The aim is to find the biaxial strain in the (100) plane that brings the mean nearest-neighbour distance of BaSi6N8 (Imm2) to 1.8043 Å, within a tolerance of 0.0006 Å. The calculations are carried out with MACE-MPA-0 in MACE. It should be recorded that runs were possible at -1, -0.5, 0, +0.5 and +1 % and at no other settings.

The first run, at 0 %, gave 1.8011 Å. It is known that stretching a crystal usually moves its atoms apart. As the present value is too low, the search moved to +1 %, which gave 1.8070 Å.

A straight line through the last two runs reaches the target at about +0.54 %. The nearest available setting, +0.5 %, gave 1.8040 Å. The target is thus met within the tolerance, and the search concludes.